The target is an ionisation energy of 7.3 eV, within 0.1 eV. There are 13 films with (11-20) faces to choose from. Each is calculated in turn with LDA in VASP.

The band gap of every candidate is known from earlier calculations. We list them below.

| candidate | crystal structure | film | band gap (eV) |
|---|---|---|---|
| Ga3AsP2(11-20) | P3m1 | 5.8 Å | 0.2 |
| ZrHfNi2Sn2(11-20) | R3m | 4.2 Å | 0.3 |
| Hg2TeSe(11-20) | P3m1 | 8.9 Å | 0.7 |
| SrAgAs(11-20) | P6_3/mmc | 4.4 Å | 0.6 |
| LiNbO3(11-20) | R3c | 10.1 Å | 3.1 |
| BeSnAs2(11-20) | R3m | 3.9 Å | 0.7 |
| AlGaO3(11-20) | R3c | 7.3 Å | 2.3 |
| ZnS(11-20) | R3m | 7.5 Å | 2.6 |
| ZnCdSe2(11-20) | R3m | 4.1 Å | 2.0 |
| Al2GaP3(11-20) | P3m1 | 7.7 Å | 1.2 |
| Al4C3(11-20) | R-3m | 6.6 Å | 1.4 |
| AlIn4As2P3(11-20) | R3m | 8.2 Å | 1.1 |
| InCuO2(11-20) | P6_3/mmc | 8.2 Å | 0.3 |

For films with (11-20) faces, earlier results link the band gap and the ionisation energy. A larger band gap mostly means a higher ionisation energy. The choice of candidates follows this rule. The search begins with InCuO2(11-20). Its ionisation energy is 4.9 eV. Too low. A crystal with a larger band gap is next. ZnS(11-20) has 2.6 eV and gives 6.3 eV. This is too low, so the next candidate has a larger band gap: LiNbO3(11-20), with 3.1 eV. It gives 7.3 eV. This is the crystal we were looking for. No more candidates are needed.